The goal is a strain normal to the plane of 2.2 % for ZrTiPd2Si4 (Pm), with a tolerance of 0.3 %. We vary the biaxial strain in the (100) plane and calculate each case with PET-OMAD-S in UPET 0.3.1. The choice is restricted. Runs are possible at -2, -1, +1 and +2 %, and not at values in between.

At -1 %, the starting point, the value comes out as 1.2 %. Here the result is too low. Since a crystal that is stretched in a plane usually gets thinner across it, we can tell where to look rather than guess. The next run uses -2 %, and it yields 2.4 %. We are now within the tolerance, and the search is complete. The runs can also be interpolated. This gives about -1.83 % as the setting for exactly 2.2 %.